### A screen of crystals that contain molybdenum by longitudinal speed of sound

Which of 13 crystals that contain molybdenum has a longitudinal speed of sound of 6.40 km/s, within 0.10 km/s? The longitudinal speed of sound is calculated for one candidate at a time, with PBEsol in the unnamed plane-wave code. The table lists the mean nearest-neighbour distance of each candidate, taken from earlier calculations.

| candidate | structure | mean nearest-neighbour distance (Å) |
|---|---|---|
| Ti3MoSi4 | Pmm2 | 2.604 |
| NbMo | CsCl type | 2.767 |
| NbMo2N3 | P6_322 | 2.175 |
| Nb2Mo | I4/mmm | 2.758 |
| WMoN2 | P-6m2 | 2.161 |
| W3Mo | Fm-3m | 2.727 |
| Ti3Cu2Mo | P-3m1 | 2.645 |
| Nb5MoN6 | P-31m | 2.202 |
| Ti3Al2Mo | P-3m1 | 2.673 |
| NbMoN2 | P-31m | 2.184 |
| TaMoN2 | P-6m2 | 2.191 |
| WMo | CsCl type | 2.720 |
| NbMoN2 | P-6m2 | 2.182 |

Earlier results for crystals that contain molybdenum show that those with a larger mean nearest-neighbour distance mostly have a lower longitudinal speed of sound. This guides the choice of candidates.

First in line is NbMo2N3, with a calculated value of 8.55 km/s. This is too high, so a crystal with a larger mean nearest-neighbour distance is tried next: Ti3Cu2Mo, whose mean nearest-neighbour distance is 2.645 Å. It gives 5.48 km/s. Too low. A smaller mean nearest-neighbour distance should help, so Nb5MoN6 (2.202 Å) comes next and yields 8.51 km/s. Since the value is too high, we turn to Ti3MoSi4, with a larger mean nearest-neighbour distance of 2.604 Å. The result is 7.26 km/s. No match was found. The expected mean nearest-neighbour distance lies between 2.604 Å and 2.645 Å, based on the results collected and on the rule that steered the search. None of the candidates not yet tried falls inside this interval. The one that came closest was Ti3MoSi4, with 7.26 km/s.